**Identifying a crystal with a chosen transverse speed of sound among crystals of space group Pm**

We search 13 crystals of space group Pm for one with a transverse speed of sound of 1.228 km/s to within 0.080 km/s, computing each candidate in turn with SevenNet-l3i5 in SevenNet. The table lists the volume per atom for every candidate, taken from previous calculations.

| candidate | volume per atom (Å³) |
|---|---|
| NiPd3Ru2Si3 | 13.714 |
| TaWMo2As2P2 | 15.896 |
| BaCaHf2O6 | 14.481 |
| HfSi5N8 | 11.671 |
| NiPdPt2Si4 | 14.508 |
| HfTiCr2N2 | 11.589 |
| Co2NiPd3Si3 | 12.868 |
| Ga3AlN4 | 11.447 |
| V2NiPt5Si8 | 14.418 |
| Ge3SnTe2Se2 | 27.472 |
| ZnCdCu2O4 | 13.126 |
| Zr2Hf4C3N3 | 12.348 |
| Al5GaSbAs5 | 24.816 |

For crystals of space group Pm, a lower transverse speed of sound has mostly been found together with a larger volume per atom, and the selection relies on this.

Starting with BaCaHf2O6, we obtain a transverse speed of sound of 2.279 km/s.

To lower the result, the search moves to a larger volume per atom with Al5GaSbAs5 (24.816 Å³), which gives 2.727 km/s.

The rule of thumb fails for Al5GaSbAs5, whose result moved away from the target. The volume per atom alone does not decide the outcome. To lower the result, the search moves to a larger volume per atom with Ge3SnTe2Se2 (27.472 Å³), which gives 1.270 km/s.

This crystal meets the target of 1.228 km/s within the tolerance, so the search stops here.